The aim is to find the number of layers at which SnO (P4/nmm) has an electron affinity of 3.6 eV, within 0.1 eV. The runs were made with PBEsol+D3(BJ) in Quantum ESPRESSO 7.5. The calculations start from structures that had been relaxed beforehand with PBE+D3(BJ). Runs are possible at 1, 2, 3 and 5 layers, and not at any setting in between.

At 3 layers, the first run yields 3.9 eV. The value is above the target, and a single run does not show which way to go. A second run at 1 layer gives 2.5 eV.

Since the results at 1 layer and 3 layers are on opposite sides of the target, a run at 2 layers, which lies in between, follows. It gives 3.6 eV. Since this falls within the tolerance, the search is complete after three runs.